The thickness of a film with (11-20) faces is adjusted until the minimum direct gap of CdS (wurtzite) lies within 0.030 eV of 2.979 eV. Each run uses HSE06@PBE as implemented in GPAW. The crystal structures had been relaxed with PBEsol before these calculations. Each calculation must use one of the settings 4.1, 6.2, 8.3 and 10.3 Å. Settings outside this list are not available.

Starting at 10.3 Å, the calculation returns 2.671 eV. The first run was made at an extreme setting. Its result was too low. This left only the settings on one side as candidates. The next choice was 8.3 Å, which gave 2.802 eV.

The direction was correct, but the step was too short. At 4.1 Å, the result is 3.289 eV. The target falls between the values obtained at 4.1 Å and 8.3 Å. A run at 6.2 Å, which lies in between, gives 2.976 eV. The target was 2.979 eV, and this result lies within the tolerance. The search therefore ends.